# Searching crystals that contain silver for a wanted maximum zone-centre phonon frequency without LO shift

I looked for a maximum zone-centre phonon frequency without LO shift of 143 cm⁻¹, within 20 cm⁻¹, among 14 crystals that contain silver. Each candidate was calculated in turn, using PBE in SIESTA 5.4.2.

Here is the volume per atom of each candidate from earlier calculations.

| candidate | structure | volume per atom (Å³) |
|---|---|---|
| Li2Ag | R3m | 17.5 |
| InAg3 | Cu3Au type | 19.2 |
| Ag3Mo | Fm-3m | 17.3 |
| AgS | zinc blende | 23.7 |
| In4CuAg | I422 | 22.0 |
| AgTe | zinc blende | 33.0 |
| AgSe | zinc blende | 27.7 |
| AgI | zinc blende | 37.7 |
| TiAg3 | Cu3Au type | 18.2 |
| LaAl3Ag2 | P6/mmm | 20.3 |
| LiAgO | P4/mmm | 12.5 |
| Ag2PtF6 | P-3m1 | 14.0 |
| Al3Ag | P4/mmm | 16.7 |
| Zr2Ag | I4/mmm | 21.4 |

Among crystals that contain silver, a larger volume per atom mostly goes with a lower maximum zone-centre phonon frequency without LO shift. That guides the choice here. AgTe came first, with a result of 122 cm⁻¹. That is too low, so I picked a crystal with a smaller volume per atom: AgSe, at 27.7 Å³. It gave 154 cm⁻¹. AgSe hits the target at 154 cm⁻¹, after two runs.